Sought is the biaxial strain in the (0001) plane that brings the minimum direct gap of Ga4Se3S (P3m1) to 1.1 eV, to within 0.1 eV, as calculated with rev-vdW-DF2 in VASP. At settings other than -4.5, -3, -1.5 and 0 %, no runs are possible.

To begin, 0 % is tried, giving 0.7 eV.

Result of the first run: too low, at an extreme setting. That leaves the settings on one side only. Next: -1.5 %, which gives 1.0 eV.

The search therefore ends here, after two runs, with a result close enough to 1.1 eV.